The question here is what thickness of a film with (010) faces brings the band gap of ZnCdHg2S4 (Cm) to 1.72 eV, within 0.03 eV. Runs with PBE in GPAW 26.7.0 are used to find it. Within this data set, results can only be looked up at 4.1, 6.2, 8.2 and 10.3 Å.

A first run is made at 8.2 Å. It gives 1.25 eV.

That is too low, but one result alone does not tell which way to move. So the next run is at 6.2 Å, which gives 1.37 eV.

Moving further in the same direction, the run at 4.1 Å gives 1.70 eV.

The result is within the tolerance, so the search stops here.